**Target ionisation energy among films that contain thallium**

Target: an ionisation energy of 4.448 eV within 0.070 eV, among 14 films that contain thallium. Each candidate is calculated in turn with PBEsol in GPAW. Earlier calculations give the following values of band gap for the candidates:

```
candidate,crystal structure,film,band gap (eV)
NaTlF2(11-20),R-3m,5.2 Å,2.4
BaTlSiH(11-20),P3m1,4.5 Å,0.2
GaTlTe2(101),I4/mcm,7.9 Å,0.8
Tl2BrCl(11-20),R-3m,9.1 Å,2.8
KTlO(010),C2/m,7.2 Å,1.4
GaInTl2Se4(110),P2/m,17.0 Å,0.2
TlS(100),I4/mcm,7.7 Å,1.3
CsTlICl(110),P4mm,10.2 Å,2.7
Tl2FeGeTe4(100),I-42m,12.3 Å,0.2
TlBiS2(11-20),R-3m,4.1 Å,1.9
KMg3Tl2Bi3(100),–,"7 Å, Tl at the surface",0.3
AlTlAsP(11-20),P3m1,10.3 Å,0.6
ScTlSe2(11-20),R-3m,5.8 Å,0.5
Tl3IBr2(11-20),P-6m2,9.1 Å,2.2
```

Earlier results for films that contain thallium show that a larger band gap mostly goes with a higher ionisation energy. This guides the choice among the candidates.

NaTlF2(11-20) comes first and gives 4.860 eV.

To bring the value down, TlBiS2(11-20) with a smaller band gap (1.9 eV) is calculated next: 4.995 eV.

With TlBiS2(11-20), the result moves away from the target despite its band gap. The search proceeds. Since the value is too high, the search moves to a smaller band gap: GaTlTe2(101) (0.8 eV), giving 4.746 eV.

This is too high, so a crystal with a smaller band gap comes next: KMg3Tl2Bi3(100), with 0.3 eV. It gives 4.470 eV.

The result is within the tolerance, and this crystal is the one sought.